Finding the strain along [111] under uniaxial stress at which Mg3ZnO4 (Pm-3m) reaches a set density

Search over strain along [111] under uniaxial stress for Mg3ZnO4 (Pm-3m). Target density: 4.531 g/cm³ within 0.005 g/cm³. Each run is an LDA+U calculation in Quantum ESPRESSO 7.5. Calculations can be done for -1.2, 0, +1.2 and +2.4 % and for no other settings.

First setting +1.2 %. The value comes out as 4.568 g/cm³.

The result is too high. From physics, stretching a crystal usually lowers its density. That points to +2.4 % as the next setting. +2.4 % gives 4.534 g/cm³. This is within the tolerance. The search ends here.